Runs with RPBE in PySCF are used to determine the share of Mo replaced by W at which Mo (bcc) has a density of states near the Fermi level of 0.524 states/eV per atom, within 0.006 states/eV per atom. The crystal structures were relaxed beforehand with PBEsol. Results can only be obtained for 0, 25, 50, 75 and 100 %.

The first run, at 25 %, gives 0.578 states/eV per atom. Too high, but with only one point the direction is unclear. A second run at 75 % gives 0.509 states/eV per atom. With the target between the values found at 25 % and 75 %, the next run is made at 50 %, giving 0.523 states/eV per atom. As this is within the tolerance around the target, the search ends.